Question: which of 13 crystals of space group R3 has a band gap of 4.332 eV, within 0.100 eV? The band gap is calculated with WC in GPAW 26.7.0, one candidate at a time. All crystal structures had been relaxed with another method, PBE, before these runs. Below, the mean atomic mass of each candidate, known in advance.

```
candidate	mean atomic mass (u)
Li2TaNbSe6	76
RbLiNb2O6	37
Na2TaNbS6	51
NaLiNb2O6	31
Na2NbSbO6	36
ScAl2GaO6	26
Zr3Ge3N8	43
Mg2SiGeO6	25
KLiNb2O6	33
MgZnSiGeO6	29
CsLiNb2O6	42
Mn2NiSnO6	38
Zr3Sn3N8	53
```

Since a higher mean atomic mass has mostly meant a smaller band gap for crystals of space group R3 in earlier results, the next candidate is picked by its mean atomic mass.

The first candidate, CsLiNb2O6, gives 3.930 eV. Since the result falls short of the target, the next candidate is chosen with a lower mean atomic mass. This is Mn2NiSnO6, with a mean atomic mass of 38 u, and its calculation yields 0.000 eV. Against the rule of thumb, Mn2NiSnO6 lands further from the target. The mean atomic mass alone does not decide the result, and the search continues. To go up, the next choice is ScAl2GaO6, whose mean atomic mass of 26 u is lower. It gives 4.110 eV. The linear estimate from the last two results is a mean atomic mass of about 25 u. The closest remaining candidate is Mg2SiGeO6, at 25 u: 4.343 eV. The result meets the target of 4.332 eV, which ends the search with this crystal.